Using r2SCAN in VASP 6.6.1, we looked for the biaxial strain in the (001) plane at which the minimum direct gap of SrS (rock salt) equals 3.396 eV to within 0.005 eV. Only the settings -1.5, -0.75, 0, +0.75 and +1.5 % are available for runs, so the search is limited to these.

The first run, at 0 %, gives 3.384 eV. Because the result is too low and the trend is not yet known, a second calculation follows at +0.75 %, with 3.398 eV.

With that, the result sits within the tolerance of the target, and the search closes after two runs. If we interpolate between the runs, the value would be exactly 3.396 eV at roughly +0.643 %.